Which of 8 crystals of space group R3m has a longitudinal speed of sound of 5.4 km/s, within 0.1 km/s? To find out, we calculate the longitudinal speed of sound with r2SCAN+rVV10 in the unnamed code, one candidate at a time.

The table below collects the mean nearest-neighbour distance of each candidate, taken from earlier calculations.

| candidate | mean nearest-neighbour distance (Å) |
|---|---|
| AlGaSbAs | 2.5029 |
| AlInBiP | 2.5038 |
| GaInAs2 | 2.4925 |
| ZrTiSn2O6 | 1.9970 |
| AlInBiAs | 2.5703 |
| GeTe | 2.8141 |
| ZrTiSnPbO6 | 2.0289 |
| Bi5Sb3 | 3.0017 |

Earlier results for crystals of space group R3m offer a useful guide: those with a larger mean nearest-neighbour distance mostly have a lower longitudinal speed of sound.

Bi5Sb3 goes first, and its longitudinal speed of sound comes out at 2.7 km/s.

That falls short of the target, which points to a smaller mean nearest-neighbour distance. The choice is ZrTiSn2O6, with a mean nearest-neighbour distance of 1.9970 Å, and it comes out at 5.7 km/s.

The linear estimate from the last two results is a mean nearest-neighbour distance of about 2.0975 Å. That makes ZrTiSnPbO6, with 2.0289 Å, the nearest remaining match, and it gives 5.4 km/s.

With 5.4 km/s, ZrTiSnPbO6 is within range of 5.4 km/s, and the search ends after three runs.